Target: a mean nearest-neighbour distance of 2.224 Å (tolerance 0.002 Å) for BaSnO3 (cubic perovskite), adjusted through the biaxial strain in the (111) plane. Method: PBEsol, VASP. The computed settings are restricted to -2, -1, 0, +1 and +2 %.

Starting at 0 %, the calculation gives 2.239 Å. The result is too high. The side of the next step is fixed by the fact that stretching a crystal usually moves its atoms apart, and the run at −2 % gave 2.212 Å. A straight line through the last two runs reaches the target at about −1.1 %. The nearest available setting is −1 %, which gives 2.225 Å. This value lies within the tolerance of the target, and the search stops here.